## Density of Fe3RhN (Pm-3m) as a function of biaxial strain in the (111) plane

Calculations with LDA in GPAW 26.7.0 are used to determine the biaxial strain in the (111) plane at which Fe3RhN (Pm-3m) has a density of 9.42 g/cm³, within 0.02 g/cm³. Runs can be carried out at -1.6, -0.8, 0 and +1.6 %, and at no other settings.

The first run, at 0 %, gives 9.25 g/cm³.
Given that stretching a crystal usually lowers its density, and that the present value is too low, the setting −0.8 % follows. Its result is 9.34 g/cm³.
From a straight line through the latest two points, the target is expected at about −1.51 %. The next run therefore uses −1.6 %, the closest available setting, and yields 9.43 g/cm³.
That value is acceptable, and the search is complete.